Going through crystals of space group P4/mmm for one with the wanted maximum zone-centre phonon frequency without LO shift

Task: among 12 crystals of space group P4/mmm, find one with a maximum zone-centre phonon frequency without LO shift of 293.9 cm⁻¹ to within 20.0 cm⁻¹. Candidates are calculated one after another with PET-OMat-S in UPET 0.3.1. From earlier calculations we already know the volume per atom for every candidate. Here they are:

```
candidate  volume per atom (Å³)
TiAlAg2                    16.9
CuHgPb2O4                  17.2
Ti5Al4Cu                   15.8
Al7In                      17.9
YCoGe5                     18.0
Ga2TeS                     22.6
Ti2SnBrN3                  13.4
Ba2TaFeO6                  13.9
HgPd                       18.1
Al2CoRu                    12.7
KLaTi2Se6                  25.5
Co9Ni2Pt                   11.3
```

Earlier work on crystals of space group P4/mmm suggests a rule of thumb: where the volume per atom is larger, the maximum zone-centre phonon frequency without LO shift is mostly lower. We follow it here.

1. Starting with Ti2SnBrN3: 496.6 cm⁻¹.
2. Too high, so we chose HgPd, with a larger volume per atom of 18.1 Å³. It gives 148.2 cm⁻¹.
3. From a straight line through the last two results, we'd want a volume per atom near 16.1 Å³. Ti5Al4Cu comes nearest (15.8 Å³) and gives 297.6 cm⁻¹.

This one fits 293.9 cm⁻¹ within the tolerance, so the search ends here after three runs.